The biaxial strain in the (010) plane at which Na2H3CO4F (P2_1/m) attains a specified volume per atom

For Na2H3CO4F (P2_1/m), the question is which biaxial strain in the (010) plane yields a volume per atom of 9.657 Å³, within 0.030 Å³. The answer is sought through r2SCAN calculations performed with VASP 6.6.1. The admissible settings are limited to -2, -1, 0, +1 and +2 %.

A first calculation is made at 0 %, with the result 9.604 Å³. At this stage the result is too low. It is known that stretching a crystal usually gives it more volume. The search therefore moves to +2 %, where the value is 9.904 Å³.

The target lies between the results at 0 % and +2 %, so +1 % is tried next. It gives 9.750 Å³. The results for the adjacent settings 0 % and +1 % enclose the target of 9.657 Å³, yet both lie outside the tolerance. The search thus ends without a match. The better of the two is 0 %, at 9.604 Å³. Linear interpolation between the results indicates a crossing at about +0.4 %.